We're searching for the pressure that gives MgIn2GeO6 (P-6m2) a minimum direct gap of 1.958 eV, plus or minus 0.010 eV, by running HSE06@PBE in GPAW 26.7.0 at several settings. We took the structures as relaxed with LDA and then ran the calculations on them. The set of possible runs is limited to 0, 2, 4, 6 and 8 GPa.

Starting at 6 GPa, the result is 2.080 eV. The result is too high. To find out which direction helps, we make a second run at 8 GPa, which comes out at 2.136 eV. A linear estimate from the last two points puts the target near 1.6 GPa. So we go to 2 GPa, the closest available setting, and get 1.957 eV. So the result falls within the tolerance, and the search is finished after three runs.

For reference, here is every run in the order it was made.

| pressure (GPa) | minimum direct gap (eV) |
|---|---|
| 6 | 2.080 |
| 8 | 2.136 |
| 2 | 1.957 |